# Which strain along [110] under uniaxial stress gives Si4GeC5 (I-4m2) the wanted mean nearest-neighbour distance

This entry looks for the strain along [110] under uniaxial stress at which Si4GeC5 (I-4m2) has a mean nearest-neighbour distance of 1.896 Å, within 0.001 Å. The runs use PET-OMat-S+D3(BJ) in UPET. Only -2.4, -1.2, 0, +1.2 and +2.4 % can be used as settings.

Starting at −1.2 % gives a value of 1.889 Å. The value so far is too low. It is known that stretching a crystal usually moves its atoms apart. The next setting is therefore 0 %. It gives 1.892 Å. A linear estimate from the last two runs puts the target near +1.6 %. The run is made at +1.2 %, the closest available setting. The result is 1.896 Å. The result meets the target within the tolerance. No further runs are needed.

The following table collects the runs discussed above, from first to last.

```
strain (%)  mean nearest-neighbour distance (Å)
−1.2                                      1.889
0                                         1.892
1.2                                       1.896
```